## Screening crystals of space group Cm that contain oxygen for a target band gap

The aim is to find, among 11 crystals of space group Cm that contain oxygen, one with a band gap of 1.1 eV, within 0.2 eV. We calculate the band gap for one candidate at a time with LDA in GPAW. The formation energy of every candidate is already known from earlier calculations:

<table>
<tr><th>candidate</th><th>formation energy (eV/atom)</th></tr>
<tr><td>BaZr2PbO6</td><td>-3.24</td></tr>
<tr><td>Zn5CdO6</td><td>-1.59</td></tr>
<tr><td>MgCd2O3</td><td>-1.74</td></tr>
<tr><td>Zn3CdO4</td><td>-1.55</td></tr>
<tr><td>MnPdSeO</td><td>-0.63</td></tr>
<tr><td>TaVSb2O10</td><td>-2.19</td></tr>
<tr><td>Sc2TiSiO7</td><td>-3.55</td></tr>
<tr><td>Li4SiGeO6</td><td>-2.48</td></tr>
<tr><td>Mg2Zn3CdO6</td><td>-2.01</td></tr>
<tr><td>BaTaNb2O6</td><td>-2.67</td></tr>
<tr><td>Y4ZrHfSi2O14</td><td>-3.66</td></tr>
</table>

The choice is guided by earlier results for crystals of space group Cm that contain oxygen, where the band gap is mostly smaller when the formation energy is higher. A first calculation for Y4ZrHfSi2O14 gives a band gap of 4.6 eV. That is too high, so next comes a crystal with a higher formation energy: Mg2Zn3CdO6, at -2.01 eV/atom. It gives 1.0 eV. That matches the target of 1.1 eV, so the search ends here.